This report tracks a search for the pressure that brings the volume per atom of CuAu (P4/mmm) to 12.52 Å³ within 0.09 Å³, using PBEsol in the unnamed code. At present, runs can be done only at -2, -1, 0, 0.9, 2.1, 4.5, 9, 15, 22.5 and 30 GPa.

The first result, at 0 GPa, is 14.22 Å³. So far the result is too high, and pressure lowers the volume per atom. The search therefore moves to 15 GPa, giving 13.22 Å³. A linear estimate from the last two runs puts the target near 25.50 GPa. We run at 22.5 GPa, the closest available setting, and get 12.85 Å³. A straight line through the last two runs reaches the target at about 29.19 GPa. The nearest available setting, 30 GPa, gives 12.54 Å³. The target, 12.52 Å³, is met within tolerance. Search complete.